### Screening crystals that contain germanium for a wanted band gap

Among 11 crystals that contain germanium, the goal is a band gap of 2.11 eV, within 0.20 eV. Candidates are calculated individually with GLLB-SC using GPAW. The atomic positions and cell shapes were taken from a prior PBE relaxation.

For each candidate, the known mean atomic mass is given in the following table.

```
candidate         mean atomic mass (u)
Si3Ge3N8 (Pm)                     29.6
Mg2SiGeN4 (P2_1)                  25.7
ZrTi2GeO8 (P2)                    32.3
SiGe (Pmna)                       50.4
Zn2GeSnN4 (Pc)                    47.3
Si4GeC5 (I-4m2)                   24.5
SiGe (P3m1)                       50.4
SiGePb2C4 (P3m1)                  70.4
LiAgGeO3 (Pmm2)                   39.2
ZnGeO3 (R-3)                      37.2
Hf2GeSn3N8 (Pm)                   64.1
```

In crystals that contain germanium, the mean atomic mass and band gap have tended to move in opposite directions in earlier results: a higher mean atomic mass mostly means a smaller band gap. That guides the search.

1. I started with SiGe (P3m1), whose band gap comes out as 1.02 eV.
2. The value is below the target. A crystal with a lower mean atomic mass is needed, so I took LiAgGeO3 (mean atomic mass of 39.2 u), and it gives 2.00 eV.

That is within tolerance, so this crystal is the answer to the search.